Matching a required lattice parameter a of SrRuO3 (I4/mcm) through the pressure

I wanted to know at which pressure the lattice parameter a of SrRuO3 (I4/mcm) would come to 5.439 Å, within 0.002 Å. This was worked out with PBEsol calculations in Quantum ESPRESSO. Runs were possible only at the settings 0, 1.5, 3 and 4.5 GPa, so the calculations were limited to these values.

The first run, at 1.5 GPa, gave 5.467 Å.

At this point the value was too high. From physics, pressure usually shortens the lattice parameters. Following this, 4.5 GPa was run next and gave 5.438 Å.

With 5.438 Å at 4.5 GPa, the target was met after two runs.

Interpolating between the runs, exactly 5.439 Å would have been reached at about 4.40 GPa.